## Finding the biaxial strain in the (0001) plane that gives SiGe2 (P3m1) a chosen volume per atom

Calculations with rev-vdW-DF2 in CP2K seek the biaxial strain in the (0001) plane at which the volume per atom of SiGe2 (P3m1) equals 24.403 Å³, within 0.090 Å³. Calculations are available only at 0, +1.5, +3 and +4.5 %.

The first run is made at 0 %. The result is 22.637 Å³.

So far the value was too low. The search moved to +3 % because stretching a crystal usually gives it more volume. This run gave 23.763 Å³.

A linear estimate from the last two runs puts the target near +4.7 %. The closest setting is +4.5 %, which gives 24.354 Å³.

This is within the tolerance, and the search ended.